At which biaxial strain in the (0001) plane does the mean nearest-neighbour distance of AlBAs2 (R3m) reach 2.1713 Å, within 0.0010 Å? Calculations with PBEsol in GPAW answer this. Runs are possible at -2.25, -1.5, -0.75 and 0 % and at no other setting.

The search begins with a run at −2.25 %, which gives 2.1622 Å. The value so far is too low. Since stretching a crystal usually moves its atoms apart, the next setting to try is −1.5 %, which gives 2.1679 Å. A straight line through the last two runs reaches the target at about −1.05 %. The nearest available setting is −0.75 %, which gives 2.1736 Å. Between the neighbouring settings −1.5 % and −0.75 % the result passes the target of 2.1713 Å, but neither of them lands within the tolerance. Of the two, −0.75 % comes closest, giving 2.1736 Å. Drawing a straight line between the two results, the target would be reached at about −1.05 %.